Calculations with PBE in VASP, one candidate at a time, are used to find which of 12 crystals that contain oxygen has a band gap of 2.1 eV, allowing 0.2 eV. The geometry of each crystal came from an earlier relaxation with r2SCAN, a method other than the one used for the values here. For every candidate, the mean atomic mass is known in advance and given in the following table.

| candidate | structure | mean atomic mass (u) |
|---|---|---|
| Y2Si2O7 | P2_1/c | 31.45 |
| Si3GeO8 | C2 | 23.74 |
| ZnAlGaO4 | Imma | 32.30 |
| Sc2AsPO8 | I-4m2 | 26.98 |
| BaSrTi2O6 | P4/mmm | 41.67 |
| Li2TaNbO6 | P4/m | 38.37 |
| La3Ti2N3O4 | I-4m2 | 51.54 |
| ZrHfTi2O8 | C2/m | 41.12 |
| Si3GeO8 | P3 | 23.74 |
| Zr6CO | P312 | 71.92 |
| SnSiO4 | Pnc2 | 35.13 |
| SrAu2O4 | I4_1/a | 77.94 |

Past results for crystals that contain oxygen suggest that a higher mean atomic mass mostly comes with a smaller band gap. The search leans on that tendency when picking candidates.

To start with, Sc2AsPO8 is calculated and gives 4.3 eV. The value lies above the target. A higher mean atomic mass is needed, and La3Ti2N3O4, with 51.54 u, gives 1.0 eV. A straight line through the last two results puts the target at a mean atomic mass of about 43.35 u. Of the crystals left, BaSrTi2O6 comes closest with 41.67 u, and it gives 1.8 eV. Drawing a straight line through the two latest results suggests a mean atomic mass of roughly 37.97 u. The nearest remaining candidate is Li2TaNbO6, at 38.37 u, which yields 2.0 eV. That falls inside the tolerance, so this is the crystal the search set out to find.